**Adjustment of the mean nearest-neighbour distance of Ta3Ru2 (P4/mmm) by variation of pressure**

The target is a mean nearest-neighbour distance of 2.761 Å ± 0.001 Å for Ta3Ru2 (P4/mmm). The pressure is varied, and each setting is evaluated with SevenNet-l3i5 in SevenNet 0.13.0. Calculations are available only at 0, 1.5, 3 and 4.5 GPa.

The first run, at 4.5 GPa, gave 2.751 Å.

As the result is too low and pressure usually brings the atoms closer together, the search was moved accordingly. With 1.5 GPa, 2.761 Å was obtained.

The required value of 2.761 Å is reproduced within the tolerance. No further settings were tried.